Matching a required ionisation energy within films that contain barium

Among 8 films that contain barium, I looked for one with an ionisation energy of 3.677 eV to within 0.200 eV, running HSE06 in VASP on one candidate after the other. Before these calculations, the structures had been relaxed with r2SCAN. Earlier calculations already provide the band gap of all candidates:

```
candidate,crystal structure,film,band gap (eV)
Ba2Si(111),antifluorite,4.6 Å,0.4
BaCdPF(100),P4/nmm,6.6 Å,1.5
BaCeO3(001),Pnma,12.4 Å,4.0
BaNiF4(010),Cmc2_1,7.2 Å,5.4
BaAgAs(11-20),P6_3/mmc,9.1 Å,1.0
BaSrO2(11-20),P-6m2,9.1 Å,1.7
BaAlGeF(101),P4/nmm,7.7 Å,0.4
BaAgBi(11-20),P6_3/mmc,9.8 Å,0.9
```

Earlier results for films that contain barium show that those with a larger band gap mostly have a higher ionisation energy. That guides the choice of the next candidate. The search begins with BaCdPF(100), which gives 4.071 eV. The last result lies above the target. Going to a smaller band gap, the choice is BaAgAs(11-20) with 1.0 eV, giving 3.635 eV. The value is acceptably close to 3.677 eV, which makes this crystal the answer.